This section describes a search for the share of P replaced by As that brings the refractive index at 193 nm of MgP4 (P2_1/c) to 1.60, within 0.04. All runs use SCAN+rVV10 in VASP 6.6.1. The crystal structures used in these calculations had previously been relaxed with HSE06. The set of admissible settings is restricted to 0, 12.5, 50, 75 and 100 %.

An initial calculation at 12.5 % yields 2.12.

The result lies above the target. To establish which way the value moves, a further run is made at 0 %. It yields 2.27.

On a linear estimate from the last two runs, the target lies near 56 %. The closest setting available is 50 %, and the result there is 1.86.

A linear estimate based on the last two results places the target near 82 %. The run is made at the closest available setting, 75 %, and yields 1.67.

Moving in the same direction as before, the next run is made at 100 %. It gives 1.49.

The target of 1.60 lies between the results for 75 % and 100 %, which are neighbouring settings, but neither result is within the tolerance. The closer of the two is 75 %, with 1.67. Linear interpolation between the two results places the target at about 85 %.